# Strain along [0001] under uniaxial stress as a means to set the Fermi velocity of Sr2N (R-3m)

The aim here is to find the strain along [0001] under uniaxial stress that gives Sr2N (R-3m) a Fermi velocity of 4.747 ×10⁵ m/s, within 0.006 ×10⁵ m/s. All runs use PBE, in CP2K 2026.2. Values can be obtained at -0.5, 0, +0.5 and +1 %, but not in between.

Starting at 0 %, the value is 4.707 ×10⁵ m/s. This is too low. One run does not show which way to go. So a second run is made at -0.5 %. It gives 4.665 ×10⁵ m/s.

By a linear estimate from the last two runs, the target lies at about +0.48 %. The next run is at +0.5 %, the closest setting. It gives 4.750 ×10⁵ m/s. The result is close enough to the target. The search took three runs.